Zr2Hf2TiN5 (R-3m): adjusting biaxial strain in the (0001) plane to reach a chosen mean nearest-neighbour distance

At which biaxial strain in the (0001) plane does the mean nearest-neighbour distance of Zr2Hf2TiN5 (R-3m) come to 2.219 Å, within 0.001 Å? We answer this with PBEsol runs in VASP. The setup allows runs at -1, -0.5, 0, +0.5 and +1 % and at no other settings.

The run at +0.5 % gives 2.223 Å.

The value so far is too high. Since stretching a crystal usually moves its atoms apart, the next run moves to 0 %, which gives 2.219 Å. This is within the tolerance, so the search stops here.